Calculations with Tersoff in LAMMPS 22 Jul 2025 were used to determine the biaxial strain in the (0001) plane for which GaN (wurtzite) reaches a mean nearest-neighbour distance of 1.940 Å, within 0.001 Å. The available runs are restricted to -1.5, -0.75, 0, +0.75 and +1.5 %, and intermediate settings were not computed.

The search began at 0 %, where the value is 1.948 Å. The value so far is too high, and since stretching a crystal usually moves its atoms apart, the next run moved to -1.5 %, which gave 1.932 Å.

From a straight line through the two latest points, the target should lie at about -0.75 %. The closest setting, -0.75 %, gives 1.940 Å. That is close enough to the target, 1.940 Å, and the search stops here after three runs.